Dependence of the mean nearest-neighbour distance of BaAlSi (P-6m2) on the biaxial strain in the (0001) plane

The aim here is to find the biaxial strain in the (0001) plane that gives BaAlSi (P-6m2) a mean nearest-neighbour distance of 2.827 Å within 0.001 Å. All calculations were done with AM05 in SIESTA. Only -1.5, -1, -0.5 and 0 % can be used as settings.

I started at 0 %, which gives 2.837 Å. At this point the result was too high. It is known that stretching a crystal usually moves its atoms apart, so the next run used -0.5 % and gave 2.828 Å. That is close enough to the target of 2.827 Å, and no further runs were needed.